Our question is which of 13 crystals with the rock-salt structure has a bulk modulus equal to 50 GPa, within a tolerance of 9 GPa. We answer it by calculating one candidate at a time, with PET-OMAD-S in UPET. For each candidate, the volume per atom is known from earlier calculations and is shown below.

```
candidate  volume per atom (Å³)
NbP                      15.923
NiH                       6.179
KBr                      35.110
TaN                      10.463
SnPb                     30.234
NaBr                     26.113
YN                       14.304
AlSb                     23.027
CsCl                     40.868
ZrC                      12.719
NiSe                     14.679
HfAs                     19.228
BaSe                     35.311
```

Within crystals with the rock-salt structure, earlier results show that the bulk modulus is mostly lower when the volume per atom is larger. This observation guides the choice that follows.

1. For the first run we choose ZrC, and obtain 230 GPa.
2. We are above the target, so we look for a larger volume per atom. The choice falls on KBr, with 35.110 Å³, which gives 15 GPa.
3. A linear estimate from the last two results suggests a volume per atom of roughly 31.465 Å³. Among those left, SnPb is the nearest, at 30.234 Å³. Its result is 47 GPa.

This is the crystal we were looking for, and the search ends here after three runs.